**Screening crystals that contain sulfur for a given effective hole mass**

The aim is to find, among 9 crystals that contain sulfur, one whose effective hole mass equals 1.03 mₑ within 0.03 mₑ. Candidates are calculated one at a time with PBEsol, using FLEUR MaX-R8.1. The crystal structures had been relaxed with PBE+D3(BJ) before these calculations. For each candidate, the band gap from earlier calculations is given below.

```
candidate  structure  band gap (eV)
Zr2SeS3         P3m1           0.32
InSbS3          C2/m           0.91
HgS           P3_221           1.24
MoS2        P6_3/mmc           0.73
HfSnSe3S        P3m1           0.41
MoS2             R3m           0.71
WMoSe2S2       P-6m2           0.58
GaInSeS          R3m           0.44
Sc2Zn2S5       P-3m1           1.11
```

Earlier results for crystals that contain sulfur show that those with a larger band gap mostly have a larger effective hole mass. This guides the choice of candidates.

1. We start with MoS2 (P6_3/mmc), which gives 0.71 mₑ.
2. The value is too low. We therefore turn to Sc2Zn2S5, whose band gap is larger at 1.11 eV, and obtain 1.01 mₑ.

It is the crystal that was looked for, and the search ends here.